Calculations with RPBE in VASP were run to find the biaxial strain in the (0001) plane that brings the minimum direct gap of ScGaN2 (R-3m) to 2.565 eV, within 0.010 eV. At present, runs can be set up at -0.5, 0, +0.5 and +1 % only.

At +0.5 %, the first run gives 2.411 eV. With the value below the target and only one run so far, a second run at +1 % is needed. It yields 2.322 eV. According to a straight line through the last two runs, about -0.37 % should meet the target. The run at -0.5 %, the closest setting, gives 2.565 eV. The target of 2.565 eV is met within the tolerance, and no further runs are needed.